The goal is a crystal with a volume per atom of 15.37 Å³, within 0.50 Å³, from among 12 crystals that contain tin. Each candidate is computed separately using PBEsol in VASP. Known values of mean atomic mass for the candidates are listed below.

```
candidate  structure  mean atomic mass (u)
Si4Ge3Sn        P3m1                    56
Zn3SnO         Pm-3m                    66
Ge3Sn3P7N        P-6                    57
Sn5C            P3m1                   101
SrCaSn2O6      I-42m                    46
Ge3SnPb2       I-4m2                   125
Ti6SiSnB         P-6                    49
TiSnO           P3m1                    61
GeSnS4           I-4                    53
Sn2SeS          P3m1                    87
HfAg5Sn2        Pmm2                   119
Cu5AgSn2        Pmm2                    83
```

The choice is guided by earlier results for crystals that contain tin. In these, a higher mean atomic mass mostly accompanies a larger volume per atom.

Starting with Sn5C, the result is 28.15 Å³. The value lies above the target. Next comes SrCaSn2O6, which has a lower mean atomic mass, namely 46 u, and gives 12.91 Å³. The last two results, taken on a straight line, point to a mean atomic mass near 55 u. The next candidate is therefore Si4Ge3Sn, at 56 u, which gives 22.55 Å³. A linear estimate places the target at a mean atomic mass of about 49 u. Among those not yet calculated, Ti6SiSnB comes closest with 49 u. It yields 15.30 Å³. The search is complete. This crystal is the one that was looked for.